This brief searches 14 crystals that contain selenium for a minimum direct gap of 0.8 eV within 0.1 eV. Candidates are calculated one by one with G0W0@PBE in VASP. Before the calculations, the structures were relaxed using PBE.

Known values of mean atomic mass for all candidates are as follows.

```
candidate          mean atomic mass (u)
Y2Te2Se (P-6m2)                  102.40
ZnBeSe2 (P3m1)                    58.08
PbSe (rock salt)                 143.09
BeSe (wurtzite)                   43.99
CdPbTeSe (P3m1)                  131.55
Sc2SeO2 (I4/mmm)                  40.18
MgSe (rock salt)                  51.64
Mg2Zn2SeS3 (P3m1)                 44.32
MgZn2Te2Se (P3m1)                 81.54
BaLi2Se2 (I4/mmm)                 61.83
Sr2SeO (R-3m)                     67.55
ZrHfSe4 (P-4m2)                   97.60
SrSe (rock salt)                  83.30
KAuSeO6 (P312)                    45.67
```

For crystals that contain selenium, earlier data link a higher mean atomic mass to a smaller minimum direct gap in most cases, and this steers the selection.

1. Candidate one is MgZn2Te2Se: 1.3 eV.
2. That is too high. The next candidate has a higher mean atomic mass: Y2Te2Se (102.40 u), which gives 2.3 eV.
3. The rule of thumb fails for Y2Te2Se, whose result lies further from the target. The mean atomic mass is not the only factor. The search goes on. As the value is above the target, PbSe is chosen next for its higher mean atomic mass of 143.09 u. It yields 0.8 eV.

Close enough to 0.8 eV, so this crystal is the one looked for.